Using Tersoff in LAMMPS 22 Jul 2025, we determine at which biaxial strain in the (0001) plane the mean nearest-neighbour distance of Si3C (P3m1) comes to 2.0522 Å, within 0.0009 Å. Keep in mind that runs exist only for -1.2, 0, +1.2 and +2.4 %, so the answer must be one of these settings.

Run one is made at 0 %. It gives 2.0458 Å.

Because stretching a crystal usually moves its atoms apart, a result that is too low tells us which side to search on. The next run uses +2.4 % and gives 2.0588 Å.

The last two results, joined by a straight line, reach the target at about +1.2 %. Taking the nearest available setting, +1.2 %, gives 2.0521 Å.

This is within the tolerance, so the search ends here.